For TiO2 (I4_1/amd), the strain along [001] under uniaxial stress yielding a band gap of 2.12 eV to within 0.01 eV is sought. LDA calculations with Quantum ESPRESSO 7.5 are used for this purpose. The search was confined to the discrete settings -2, -1, 0, +1 and +2 %.

At +2 %, a value of 2.17 eV is obtained.

The value from the first run at an extreme setting was found to be too high, which left settings on one side only. +1 % was taken next and gave 2.12 eV. The result falls within the tolerance, and the search was terminated at this point.